Sought: one of 13 crystals of space group I4/mmm with a maximum zone-centre phonon frequency without LO shift of 577.2 cm⁻¹, within 20.0 cm⁻¹. Candidates are calculated one at a time with GFN1-xTB in tblite. Earlier calculations give the mean nearest-neighbour distance for each candidate, as follows.

<table>
<tr><th>candidate</th><th>mean nearest-neighbour distance (Å)</th></tr>
<tr><td>C</td><td>1.52</td></tr>
<tr><td>Ti3MoC4</td><td>2.13</td></tr>
<tr><td>Cu5Cl4F</td><td>2.38</td></tr>
<tr><td>Ag5Br4F</td><td>2.63</td></tr>
<tr><td>Nb7V</td><td>2.83</td></tr>
<tr><td>ZrV4N5</td><td>1.93</td></tr>
<tr><td>Ag5I4F</td><td>2.75</td></tr>
<tr><td>Ti3VC4</td><td>2.09</td></tr>
<tr><td>TaW6</td><td>2.79</td></tr>
<tr><td>Cu3AuCl4</td><td>2.55</td></tr>
<tr><td>CdPb4Se5</td><td>2.92</td></tr>
<tr><td>Ag5Cl4F</td><td>2.57</td></tr>
<tr><td>ZnPb4Se5</td><td>2.90</td></tr>
</table>

Within crystals of space group I4/mmm, earlier results show mean nearest-neighbour distance and maximum zone-centre phonon frequency without LO shift mostly moving in opposite directions, a larger mean nearest-neighbour distance with a lower maximum zone-centre phonon frequency without LO shift. This guides the search.

The search starts with Ag5Br4F, which gives 250.8 cm⁻¹. The value lies below the target, so Ti3MoC4 is chosen for its smaller mean nearest-neighbour distance, 2.13 Å. It yields 554.7 cm⁻¹. The last two results, joined by a straight line, suggest a mean nearest-neighbour distance of about 2.09 Å. The nearest candidate still available is Ti3VC4 at 2.09 Å. It gives 564.3 cm⁻¹. This is within the tolerance, and the search stops at this crystal after three runs.